This workflow looks for the thickness of a film with (100) faces that brings the electron affinity of CdHgS2 (Pna2_1) to 4.50 eV, allowing a deviation of 0.04 eV, and answers the question with r2SCAN calculations in the unnamed code. The available settings are 3.6, 7.2, 10.8 and 14.3 Å, and runs at any other setting are not possible.

At 14.3 Å, the starting point, the result is 4.80 eV.

With the starting setting at the edge of what is available and its result above the target, the search can only proceed in one direction. It moves to 7.2 Å, where the calculation returns 4.52 eV. This result lies within the tolerance around the target of 4.50 eV, so the search stops here after two runs.